### Search for the biaxial strain in the (010) plane that gives Zr2Cu (C2/m) the wanted volume per atom

At which biaxial strain in the (010) plane does the volume per atom of Zr2Cu (C2/m) reach 18.60 Å³, within 0.02 Å³? This was determined with PET-OMAD-S calculations in UPET. Only the settings -3.6, -2.4, -1.2 and 0 % were accessible in the calculations.

At −3.6 %, the initial value is 18.29 Å³. Because stretching a crystal usually gives it more volume, a result that is too low points to −2.4 % as the next setting. That run gives 18.42 Å³. From a straight line through the two most recent results, the target should be met at roughly −0.7 %. At −1.2 %, the nearest available setting, the result is 18.59 Å³. That is close enough to 18.60 Å³, and the search concludes after three runs.